You want to know what biaxial strain in the (001) plane brings the volume per atom of AlCoCu2 (Immm) to 12.04 Å³, give or take 0.02 Å³. I find out with PET-OMat-S in UPET. I can run the calculations at -0.75, 0, +0.75 and +1.5 % and at no other settings.

At 0 %, the first run comes out at 11.92 Å³.

So far the value comes out too low. I choose +1.5 % next because stretching a crystal usually gives it more volume, and it gives 12.16 Å³.

From the last two runs, a linear estimate gives about +0.75 %. The nearest available setting is +0.75 %, and there I get 12.04 Å³.

That is within the tolerance, and the search stops here.